Locating a crystal with a set Young's modulus among crystals of space group Cm

Of 11 crystals of space group Cm, which reaches a Young's modulus of 317 GPa, within 9 GPa? Calculations with MACE-MPA-0 in MACE 0.3.16 answer this, one candidate at a time. The volume per atom of each candidate, known from earlier calculations, is listed below.

| candidate | volume per atom (Å³) |
|---|---|
| HfTiSi8C10 | 11.303 |
| AlGa3SbAs2P | 24.191 |
| ZrNb2WN4 | 11.131 |
| ScGa3In2N6 | 13.559 |
| GaB5P6 | 12.807 |
| NiPd7B4 | 12.734 |
| MgZn6CdO8 | 12.879 |
| MoSiGe | 14.505 |
| AlGa2In3As6 | 26.608 |
| Si2Ge3Sn | 23.965 |
| Ta3NbV2AsP5 | 15.172 |

The choice is guided by earlier results for crystals of space group Cm: a larger volume per atom usually comes with a lower Young's modulus.

The search starts with Si2Ge3Sn, which gives 77 GPa.

The result lies below the target, so ZrNb2WN4 is tried next, as its volume per atom is smaller (11.131 Å³). It gives 314 GPa.

With 314 GPa, ZrNb2WN4 meets the target.